### Target Fermi velocity of MoP (WC type): scan over strain along [0001] under uniaxial stress

The task was to find the strain along [0001] under uniaxial stress at which the Fermi velocity of MoP (WC type) reached 6.281 ×10⁵ m/s, within 0.010 ×10⁵ m/s. This was answered with calculations using AM05 in VASP. The available settings were -0.8, 0, +0.8 and +1.6 %, and no runs were made at other values.

The first run, at 0 %, gave 6.372 ×10⁵ m/s. This came out too high, but one run alone did not show the direction, so a second run followed at +0.8 %, giving 6.440 ×10⁵ m/s.

From the last two runs, a linear estimate placed the target near -1.07 %. We used the closest available setting, -0.8 %, and obtained 6.285 ×10⁵ m/s. That result was close enough to 6.281 ×10⁵ m/s, so the search stopped after three runs.

The table below lists all runs described above, in the order in which they were made.

\begin{tabular}{lr}
\hline
strain (\%) & mean Fermi velocity (×10⁵ m/s) \\
\hline
0 & 6.372 \\
0.8 & 6.440 \\
-0.8 & 6.285 \\
\hline
\end{tabular}